# Strain along [0001] under uniaxial stress required for a target band gap in WSe2 (P6_3/mmc)

For WSe2 (P6_3/mmc), the strain along [0001] under uniaxial stress giving a band gap of 0.81 eV, within 0.01 eV, was sought. The runs used LDA in SIESTA. Runs were available for -4.5, -3, -1.5 and 0 %, and only for these.

The search began at −1.5 %, which gave 0.73 eV.
Too low so far. The direction could not be told from one run, so a run at −4.5 % was added, which gave 0.59 eV.
From the last two runs, a linear estimate placed the target near +0.2 %. Since 0 % was the closest available setting, it was used, giving 0.81 eV.
The search ended here, since the result was within the tolerance.

The table below lists each run described above, in chronological order.

<table>
<tr><th>strain (%)</th><th>band gap (eV)</th></tr>
<tr><td>−1.5</td><td>0.73</td></tr>
<tr><td>−4.5</td><td>0.59</td></tr>
<tr><td>0</td><td>0.81</td></tr>
</table>